To find the crystal among 10 crystals that contain potassium whose formation energy is −1.3047 eV/atom, within 0.0800 eV/atom, the candidates were calculated one by one with MACE at the MACE-MPA-0 level. The volume per atom of each candidate is already known from earlier calculations and is listed in the table below.

| candidate | structure | volume per atom (Å³) |
|---|---|---|
| KNi2Sb2P2 | Immm | 22.96 |
| KBaTiNbO6 | F-43m | 13.21 |
| CsKH4SO5 | Cm | 16.04 |
| K3TaNb2O9 | P4mm | 13.49 |
| KHf2BiSe6 | P4/mmm | 28.07 |
| K3Ca2Cl7 | I4/mmm | 32.41 |
| RbKNb2O6 | I4mm | 14.20 |
| K3Ta2NbSe9 | P4/mmm | 26.92 |
| KLiTa2S6 | Cmmm | 21.78 |
| Rb3KPd6Te8 | C2 | 31.71 |

Since earlier results for crystals that contain potassium show that a larger volume per atom generally comes with a higher formation energy, this was used as a guide in the search.

The search begins with Rb3KPd6Te8, for which the calculation gives −0.6393 eV/atom.

Because the last result is too high, KHf2BiSe6 was taken next, as its volume per atom of 28.07 Å³ is smaller, and the calculation gives −0.8585 eV/atom.

Drawing a straight line through the last two results, the target would be reached at a volume per atom of about 20.66 Å³, so the nearest remaining candidate, KLiTa2S6 (21.78 Å³), was calculated next and gives −0.8858 eV/atom.

Since the result is too high, I chose a crystal with a smaller volume per atom next, namely RbKNb2O6 (14.20 Å³), and it gives −2.5605 eV/atom.

The value is below the target, so the search moves to a candidate with a larger volume per atom. This is CsKH4SO5, whose volume per atom is 16.04 Å³, and it gives −1.5071 eV/atom.

After five runs, the search ends without a match. Judging from the results so far and the rule that guided the search, the crystal we are looking for should have a volume per atom between 16.04 Å³ and 21.78 Å³, yet none of the candidates still untried falls in that range. The closest result came from CsKH4SO5, with −1.5071 eV/atom.